# Finding the strain along [100] under uniaxial stress that gives Ba2SrTi3O9 (Cmmm) the wanted volume per atom

Task: find the strain along [100] under uniaxial stress at which the volume per atom of Ba2SrTi3O9 (Cmmm) reaches 12.48 Å³, within 0.01 Å³. Each trial is a rigid-ion Morse calculation in LAMMPS 22 Jul 2025. You may choose from -1.6, -0.8, 0, +0.8 and +1.6 %, and no other settings are possible.

At 0 %, the first run gives 12.57 Å³. So far the result is too high, and it is known that stretching a crystal usually gives it more volume. The search therefore continues with -1.6 % and obtains 12.48 Å³. This result lies within the tolerance, and the search ends here.